Finding the pressure that gives NiB (Cmcm) a target mean nearest-neighbour distance

At which pressure does the mean nearest-neighbour distance of NiB (Cmcm) reach 1.9373 Å, within 0.0010 Å? I answer this with PET-OMat-S calculations in UPET. The available settings are 0, 3, 6, 9 and 12 GPa, and I have no runs between them.

Starting at 12 GPa, I get 1.9305 Å. So far the result is too low, and pressure usually brings the atoms closer together. I therefore tried 9 GPa next and got 1.9354 Å.

The last step helped but not enough, so I go on to 6 GPa, which gives 1.9405 Å. Between 6 GPa and 9 GPa there is no further setting to try, and the target of 1.9373 Å lies between their results. Neither result is within the tolerance, so I report the closer one, 9 GPa, with 1.9354 Å. Linear interpolation suggests the target would be reached at about 7.9 GPa.